## Effect of biaxial strain in the (100) plane on the volume per atom of Ni4B3 (C2/c), with a target value in view

Question: what biaxial strain in the (100) plane gives Ni4B3 (C2/c) a volume per atom of 8.413 Å³, within 0.030 Å³? The runs below use PET-OMAD-S as implemented in UPET 0.3.1. Available settings: -3, -1.5, 0, +1.5 and +3 %. Calculations at other settings are not possible.

Starting at -3 %, I get 7.977 Å³.

The value so far is too low. Since stretching a crystal usually gives it more volume, I moved to 0 %, which gives 8.257 Å³.

A straight line through the last two runs reaches the target at about +1.7 %. The nearest available setting is +1.5 %, which gives 8.409 Å³.

This result lies within the tolerance of the target, and I stop after three runs.

I summarise all of these runs in the following table, in the order made.

```
strain (%)  volume per atom (Å³)
-3                         7.977
0                          8.257
1.5                        8.409
```